# SiGe (Pmma): volume per atom as controlled by biaxial strain in the (100) plane

The question addressed here is what biaxial strain in the (100) plane gives SiGe (Pmma) a volume per atom of 21.5 Å³, to within 0.1 Å³. Each step is a calculation with PBE, carried out in SIESTA. The available settings are limited to -2.4, -1.2, 0, +1.2 and +2.4 %.

The search begins at 0 %, which yields 22.4 Å³. The value so far is too high. Since stretching a crystal usually gives it more volume, the next run used −2.4 %, which gave 21.6 Å³. As this is close enough to the target of 21.5 Å³, no further runs were needed.